### Search over biaxial strain in the (100) plane for a chosen mean nearest-neighbour distance of AlInP2 (P-4m2)

The mean nearest-neighbour distance of AlInP2 (P-4m2) depends on the biaxial strain in the (100) plane, and GFN1-xTB runs in tblite are used to find where it reaches 2.457 Å, within 0.001 Å. The workflow accepts 0, +0.8, +1.6 and +2.4 % as settings and no others.

The first run, at 0 %, gives 2.439 Å. The current value is too low. Since stretching a crystal usually moves its atoms apart, the next run uses +1.6 %, which gives 2.451 Å. A straight line through the last two runs reaches the target at about +2.40 %. The nearest available setting is +2.4 %, which gives 2.457 Å. The target is met at +2.4 %, with 2.457 Å. This took three runs.

Each run mentioned so far is listed below, ordered by the time it was made.

| strain (%) | mean nearest-neighbour distance (Å) |
|---|---|
| 0 | 2.439 |
| 1.6 | 2.451 |
| 2.4 | 2.457 |